Calculations with MACE-MPA-0 in MACE 0.3.16 are used to find which of 11 crystals with the zinc-blende structure has a maximum zone-centre phonon frequency without LO shift of 142.67 cm⁻¹. Candidates are taken one by one, and a deviation of up to 10.00 cm⁻¹ is accepted.

For each candidate, the bulk modulus is already known from previous calculations. The table lists these values.

```
candidate  bulk modulus (GPa)
HgO                      81.6
GaN                     153.0
CdTe                     33.0
SiGe                     75.2
CdO                      89.2
GaP                      80.2
MoC                     153.9
ZnO                     129.4
InN                     111.7
NbC                     135.6
CdSe                     38.8
```

Among crystals with the zinc-blende structure, a higher bulk modulus mostly goes with a higher maximum zone-centre phonon frequency without LO shift, according to earlier results. The search uses this as a guide.

First comes GaP, with a maximum zone-centre phonon frequency without LO shift of 330.62 cm⁻¹.

Too high. The search moves to a lower bulk modulus and takes CdTe (33.0 GPa). Its result is 123.77 cm⁻¹.

A linear estimate through the last two points gives a bulk modulus of about 37.3 GPa. The nearest candidate still untried is CdSe, at 38.8 GPa, and it gives 146.16 cm⁻¹.

That settles it: this is the crystal that was looked for.